At which number of layers does the band gap of ZrSe2 (CdI2 type) come to 0.906 eV, within 0.007 eV? I answered this with calculations using LAK in VASP 6.6.1. I took the geometries from a prior relaxation with rev-vdW-DF2. Only 1, 2, 3 and 4 layers can be used as settings.

At 2 layers, the first calculation yields 0.824 eV. Because the result is too low and a single point gives no direction, the next run was at 3 layers. It yields 0.785 eV.

The change went the wrong way. Turning to the other side, at 1 layer, gives 0.911 eV. This falls within the tolerance, which ends the search after three runs.